We search 12 crystals of two elements for one with a minimum direct gap of 3.9 eV, within 0.1 eV. Each candidate is calculated separately with r2SCAN in the unnamed code. The relaxed structures come from PBE. The table lists the known mean atomic mass of every candidate.

```
candidate  structure  mean atomic mass (u)
SiO2          rutile                  20.0
Si9Ge5           R3m                  44.0
Ga2O3           R-3c                  37.5
Si3Ge2          Imm2                  45.9
CaH2            Pnma                  14.0
CeO2          rutile                  57.4
Zn3P2       P4_2/nmc                  51.6
SnO2          P3_221                  50.2
TlI        rock salt                 165.6
GeO2          P3_221                  34.9
HgSe          P3_221                 139.8
GeO2          rutile                  34.9
```

Earlier results for crystals of two elements show that a higher mean atomic mass mostly goes with a smaller minimum direct gap. This guides the choice.

The first candidate is CeO2. Its minimum direct gap comes out as 2.3 eV. This is too low, so we pick a crystal with a lower mean atomic mass: CaH2, at 14.0 u. It gives 4.2 eV. A straight line through the last two results puts the target at a mean atomic mass of about 20.9 u. Of the remaining crystals, SiO2 comes nearest (20.0 u). It gives 6.0 eV. For SiO2, the value moved away from the target. The mean atomic mass does not explain everything, so we keep searching. Since the result is too high, the next candidate has a higher mean atomic mass: Zn3P2, at 51.6 u, giving 0.7 eV. Below target. GeO2 (P3_221) has a lower mean atomic mass, 34.9 u, and gives 3.9 eV. That is the crystal we were after. The search ends.